Among 12 crystals of three elements, one with a cohesive energy of 3.94 eV/atom (tolerance 0.10 eV/atom) is sought. Candidates are calculated one after the other with r2SCAN in VASP 6.6.1. These calculations start from structures that had previously been relaxed with HSE06.

Each candidate's mean atomic mass, which is known beforehand, is given below.

```
candidate          mean atomic mass (u)
BeCN2 (I-42d)                     12.26
ZnCN2 (R-3m)                      26.35
ZnGeP2 (P-4m2)                    49.99
MgGeS3 (R-3)                      38.62
PNO (I2_12_12_1)                  20.33
BePbN2 (I-42d)                    61.06
MgCdSe2 (P-4m2)                   73.66
GeSiC2 (P-4m2)                    31.18
SrCaO2 (P4/mmm)                   39.92
B2AsP (Cm)                        31.88
GeSnC2 (P-4m2)                    53.84
AsNO (I2_12_12_1)                 34.98
```

The choice of candidates is guided by earlier results for crystals of three elements, in which a higher mean atomic mass mostly came with a lower cohesive energy. The search begins with ZnCN2. Its calculated cohesive energy is 4.75 eV/atom. Since the value is too high, the next candidate is SrCaO2, with a higher mean atomic mass of 39.92 u. Its result is 5.43 eV/atom. This does not follow the rule of thumb: SrCaO2 takes the result away from the target. Other factors besides the mean atomic mass play a part, and the search goes on. To bring the value down, we go to a higher mean atomic mass. The candidate BePbN2, at 61.06 u, gives 4.00 eV/atom. It matches the target of 3.94 eV/atom within the tolerance, and the search stops after three runs.